An ionisation energy of 6.7 eV, to within 0.1 eV, is sought among 9 films with (11-20) faces. Each candidate in turn is calculated with HSE06 in VASP 6.6.1. The geometries were taken from an earlier relaxation with PBE. The following table lists the band gap of the candidates, drawn from calculations carried out earlier.

```
candidate	crystal structure	film	band gap (eV)
AlIn2SbAs2(11-20)	P3m1	8.7 Å	1.59
ZnCdSeS(11-20)	P3m1	8.2 Å	2.78
ZnHgTeSe(11-20)	R3m	6.6 Å	1.86
ScAgS2(11-20)	R3m	3.8 Å	3.09
Al2GaSb3(11-20)	P3m1	4.4 Å	1.94
Mg2GeSe3(11-20)	P-3m1	7.9 Å	1.91
Zn2SeS(11-20)	P3m1	7.9 Å	3.41
AlGa2SbP2(11-20)	P3m1	4.1 Å	2.51
In2TeC(11-20)	R3m	8.0 Å	1.14
```

Among films with (11-20) faces, a larger band gap has mostly gone with a higher ionisation energy in earlier results, and the choice of candidates is guided by this.

The search starts with ZnCdSeS(11-20), which gives 6.5 eV. That falls short, so the next candidate is ScAgS2(11-20), with a larger band gap of 3.09 eV. The calculation gives 6.5 eV. The value is too low. A crystal with a larger band gap is taken next, Zn2SeS(11-20) (3.41 eV), and gives 6.7 eV. Being within the tolerance, this crystal satisfies the search, and no further candidates are examined.